The task: find, among 12 crystals that contain zirconium, a crystal whose density of states near the Fermi level comes within 0.020 states/eV per atom of 0.447 states/eV per atom. VASP 6.6.1 computes one candidate after the other with rSCAN.

The following table collects the volume per atom of each candidate, as known from earlier calculations.

| candidate | volume per atom (Å³) |
|---|---|
| ZrN (rock salt) | 12.02 |
| Zr2Hf3N5 (R-3m) | 11.68 |
| Zr2Hf2TiN5 (R-3m) | 11.32 |
| Zr3C (R-3c) | 18.99 |
| ZrC (NiAs type) | 13.73 |
| Zr6NiTe2 (P-62m) | 21.19 |
| ZrHfN2 (P4/mmm) | 11.73 |
| Zr3N (R-3c) | 18.19 |
| ZrTi2Si2Ge (Cmmm) | 16.20 |
| ZrHf (WC type) | 22.78 |
| ZrTaC2 (P4/mmm) | 11.94 |
| ZrTi (CsCl type) | 19.87 |

Earlier data on crystals that contain zirconium suggest that the volume per atom and the density of states near the Fermi level rise together: a larger volume per atom mostly comes with a higher density of states near the Fermi level. The choice of candidates follows this. We begin with Zr3N, which gives 0.761 states/eV per atom. Too high. We turn to ZrTi2Si2Ge, whose volume per atom is smaller at 16.20 Å³, and obtain 0.501 states/eV per atom. That is too high, so we pick a crystal with a smaller volume per atom: ZrC, with 13.73 Å³. It gives 0.251 states/eV per atom. The search rule and the data collected over three runs agree on where to look: a volume per atom between 13.73 Å³ and 16.20 Å³. The list of untried candidates, however, holds nothing in that interval, and the search ends there. Of all the crystals tested, ZrTi2Si2Ge comes closest, with 0.501 states/eV per atom.